The search covers 14 crystals of space group R3 that contain oxygen. The goal is a volume per atom of 11.014 Å³ within 0.100 Å³, calculated for each candidate in turn with PBEsol in VASP.

The table below lists the mean atomic mass of every candidate, which is already known.

\begin{tabular}{lr}
\hline
candidate & mean atomic mass (u) \\
\hline
FeCuSn2O6 & 45.3 \\
LuYAl2O6 & 41.4 \\
La2ScBiO6 & 62.8 \\
TiMnNi2O6 & 31.6 \\
Li2BiPO6 & 35.0 \\
ZrMn2GeO6 & 37.0 \\
Mn3WO6 & 44.5 \\
ScInO3 & 41.6 \\
MgCdSn2O6 & 47.0 \\
Ru2BiAsO6 & 58.2 \\
LuAlGa2O6 & 43.7 \\
MgCdGePbO6 & 51.3 \\
LuAl3O6 & 35.2 \\
AlInSn2O6 & 47.5 \\
\hline
\end{tabular}

Past results for crystals of space group R3 that contain oxygen guide the search. In these crystals a higher mean atomic mass mostly means a larger volume per atom.

The search begins with LuAlGa2O6. The calculation yields a volume per atom of 10.254 Å³. Since the value falls short of the target, AlInSn2O6 comes next, with a higher mean atomic mass of 47.5 u. It gives 12.326 Å³. The last two points suggest, on a straight line, a mean atomic mass of roughly 45.1 u. Among the remaining crystals FeCuSn2O6 is closest, at 45.3 u. Its result is 11.494 Å³. A straight line through the last two results puts the target at a mean atomic mass of about 44.0 u. Of the candidates left, Mn3WO6 comes nearest with 44.5 u, and it gives 10.953 Å³. That matches the target of 11.014 Å³, and the search ends after four runs.